Which biaxial strain in the (0001) plane gives Zn7Te5Se2 (R3m) a density of 5.67 g/cm³, within 0.01 g/cm³? This is determined with Stillinger-Weber in LAMMPS 22 Jul 2025. No settings other than -2.4, -1.6, -0.8 and 0 % are available for runs.

A first run at 0 % yields 5.56 g/cm³. The current value is too low. It is known that stretching a crystal usually lowers its density. The next setting is therefore -0.8 %, giving 5.61 g/cm³. A straight line through the last two runs reaches the target at about -1.76 %. The nearest available setting, -1.6 %, gives 5.66 g/cm³. This is within the tolerance. The search is complete after three runs.